## Finding the pressure that gives V3Si (Pm-3n) the wanted lattice parameter a

Here we search for the pressure that gives V3Si (Pm-3n) a lattice parameter a of 4.6107 Å, within 0.0050 Å. Each run is a calculation with PET-OMat-S in UPET 0.3.1. We can only run the calculations at the following settings: 0, 4, 8 and 12 GPa. Values in between are not available.

Our first run is at 8 GPa. It gives 4.6371 Å.

The current result is too high. We can use what we know, namely that pressure usually shortens the lattice parameters, to pick 12 GPa as the next setting. It gives 4.6095 Å. This falls within the tolerance, so the search is finished.